We want to find the pressure at which the minimum direct gap of InBSbP (R3m) comes to 0.930 eV, to within 0.010 eV, using r2SCAN calculations in VASP. The setup allows runs at 0, 1.5, 3 and 6 GPa only, and nothing in between.

At 1.5 GPa, the starting point, the result is 0.872 eV.
The result falls short of the target, but one run alone cannot show which way to move. We therefore ran 0 GPa, which gives 0.807 eV.
From a linear estimate through the last two points, the target lies near 2.8 GPa. We ran the closest available setting, 3 GPa, and obtained 0.928 eV.
That meets the target of 0.930 eV within the tolerance, which ends the search after three runs.